The task is to find, among 12 films that contain titanium, a crystal whose density of states near the Fermi level is 0.935 states/eV per atom within 0.020 states/eV per atom. Each candidate is calculated in turn with PBEsol, using the unnamed code. From earlier calculations, the candidates have the following mean nearest-neighbour distances:

```json
[
  {"candidate": "TiAlMoC(11-20)", "crystal structure": "P-3m1", "film": "4.5 Å", "mean nearest-neighbour distance (Å)": 2.1963},
  {"candidate": "TiTa2Nb2N5(100)", "crystal structure": "C2/m", "film": "3.5 Å", "mean nearest-neighbour distance (Å)": 2.0351},
  {"candidate": "Ti2Mo5(100)", "crystal structure": "C2/m", "film": "9.8 Å", "mean nearest-neighbour distance (Å)": 2.6286},
  {"candidate": "TiVC2(110)", "crystal structure": "P4/mmm", "film": "16.8 Å", "mean nearest-neighbour distance (Å)": 2.0604},
  {"candidate": "TiSi(010)", "crystal structure": "Cmmm", "film": "16.4 Å", "mean nearest-neighbour distance (Å)": 2.6233},
  {"candidate": "ZrTiSi2(100)", "crystal structure": "P2_1/m", "film": "15.4 Å", "mean nearest-neighbour distance (Å)": 2.5414},
  {"candidate": "Ti2CoNi2Si4(11-20)", "crystal structure": "P3m1", "film": "7.7 Å", "mean nearest-neighbour distance (Å)": 2.2939},
  {"candidate": "ZrTiNbN3(11-20)", "crystal structure": "P3m1", "film": "4.6 Å", "mean nearest-neighbour distance (Å)": 2.0946},
  {"candidate": "Ti9N2O7(10-11)", "crystal structure": "–", "film": "7 Å, N at the surface", "mean nearest-neighbour distance (Å)": 1.9396},
  {"candidate": "Ti4C3N(11-20)", "crystal structure": "R-3m", "film": "6.0 Å", "mean nearest-neighbour distance (Å)": 1.9956},
  {"candidate": "TiMoC2(11-20)", "crystal structure": "P-6m2", "film": "7.1 Å", "mean nearest-neighbour distance (Å)": 2.0093},
  {"candidate": "Ti2Pd(101)", "crystal structure": "I4/mmm", "film": "11.8 Å", "mean nearest-neighbour distance (Å)": 2.6556}
]
```

Among films that contain titanium, a larger mean nearest-neighbour distance mostly goes with a higher density of states near the Fermi level, as earlier results show. The search uses this to pick candidates.

1. First comes Ti2CoNi2Si4(11-20), whose density of states near the Fermi level is 0.624 states/eV per atom.
2. Below the target: the next choice is Ti2Pd(101), with a larger mean nearest-neighbour distance of 2.6556 Å, giving 0.994 states/eV per atom.
3. From a straight line through the two latest results, the target lies at a mean nearest-neighbour distance of roughly 2.5979 Å. We take TiSi(010), with 2.6233 Å, and obtain 0.649 states/eV per atom.
4. The result is too low. With a larger mean nearest-neighbour distance of 2.6286 Å, Ti2Mo5(100) is next and gives 0.931 states/eV per atom.

After four runs, Ti2Mo5(100) gives 0.931 states/eV per atom and meets the target.